## Target estimated Vickers hardness among crystals that contain indium

Using PET-OMAD-S in UPET, we look through 11 crystals that contain indium one by one for an estimated Vickers hardness of 3.85 GPa, within 0.10 GPa. We already have the formation energies of all the candidates from earlier work:

```
candidate    structure  formation energy (eV/atom)
Al2InN3          I-4m2                     -0.9402
AlIn2BSb4           Cm                      0.1731
AlGaIn4As5P         Cm                     -0.2436
Al2InSbAs2        P3m1                     -0.2214
Ga3InAs2P2          Pm                     -0.2909
Al2In3As4N         R3m                     -0.1349
InBSb2             R3m                      0.4116
Al2InSbP2           Cm                     -0.2983
Ga5InSbAs5        P3m1                     -0.2401
InBSbP             R3m                      0.1086
In4SbAs3         I-42m                     -0.1582
```

In earlier work on crystals that contain indium, the estimated Vickers hardness has generally been lower where the formation energy is higher, so we pick candidates with that in mind. We start with In4SbAs3, which gives 3.69 GPa. The value falls short of the target, which points to a lower formation energy. The next candidate is Al2InSbAs2, with -0.2214 eV/atom, giving 3.84 GPa. This crystal is the one sought, which ends the search after two runs.